### Density across crystals of space group P3m1 that contain phosphorus: search for a target value

Sought here is a crystal among 14 crystals of space group P3m1 that contain phosphorus with a density of 5.09 g/cm³, within 0.10 g/cm³. Values come from LDA in VASP, one candidate at a time.

For guidance, the known mean atomic mass of each candidate appears in the following table.

| candidate | mean atomic mass (u) |
|---|---|
| Al3AsP2 | 36 |
| Al3Ga3Sb5P | 77 |
| Al2GaSbP2 | 51 |
| AlBPN | 21 |
| Al3In3P2N4 | 45 |
| AlB2P3 | 24 |
| Al5BPN5 | 21 |
| AlGaPN | 35 |
| AlGaIn4P3N3 | 58 |
| AlGaAs4P3N3 | 44 |
| TaCrWP3 | 85 |
| GaAlP2 | 40 |
| GaInSbP | 84 |
| GaSbP2 | 63 |

For crystals of space group P3m1 that contain phosphorus, a higher mean atomic mass has mostly gone with a higher density in earlier results. The choice is guided by that. For GaSbP2, the first candidate, the density is 4.52 g/cm³. With the value too low, Al3Ga3Sb5P is tried next for its higher mean atomic mass of 77 u. Result: 4.80 g/cm³. That is too low, so a crystal with a higher mean atomic mass is next: GaInSbP, whose mean atomic mass is 84 u. It gives 5.34 g/cm³. No untried candidate has a mean atomic mass between 77 u and 84 u, which is where the results so far and the search rule place the wanted crystal. The search therefore stops here. Of all results, the one for GaInSbP came closest, with 5.34 g/cm³.